## A search among crystals that contain magnesium for a crystal with a given density of states near the Fermi level

Among 9 crystals that contain magnesium, we seek one whose density of states near the Fermi level equals 0.601 states/eV per atom within 0.050 states/eV per atom. The density of states near the Fermi level is computed with revTPSS in VASP 6.6.1, for a single candidate per run. The crystal structures had been relaxed with PBE before these calculations.

The table below lists the mean atomic mass of each candidate, which is already known.

| candidate | structure | mean atomic mass (u) |
|---|---|---|
| MgZn2Ni | P4/mmm | 53.4 |
| BaMg2Al2 | Cm | 48.0 |
| MgO2 | rutile | 18.8 |
| MgO2 | fluorite | 18.8 |
| MgNi4Si | P-6m2 | 47.9 |
| MgO2 | I4_1/amd | 18.8 |
| Mg2Zn | R32 | 38.0 |
| Mg4AuBi2Sb3 | Pm | 107.7 |
| SrMg2Al2 | Cm | 38.0 |

To guide the choice, we rely on a trend seen in earlier results for crystals that contain magnesium: where the mean atomic mass is higher, the density of states near the Fermi level is mostly lower.

For MgO2 (I4_1/amd), the first candidate, the density of states near the Fermi level is 1.546 states/eV per atom. The result is above the target. We therefore choose a candidate with a higher mean atomic mass, namely BaMg2Al2 (48.0 u), and obtain 0.527 states/eV per atom. Joining the two latest results by a straight line, we expect the target near a mean atomic mass of 45.9 u. We take MgNi4Si, whose mean atomic mass of 47.9 u is nearest, and obtain 0.622 states/eV per atom. That meets the target of 0.601 states/eV per atom, so the search stops with this crystal.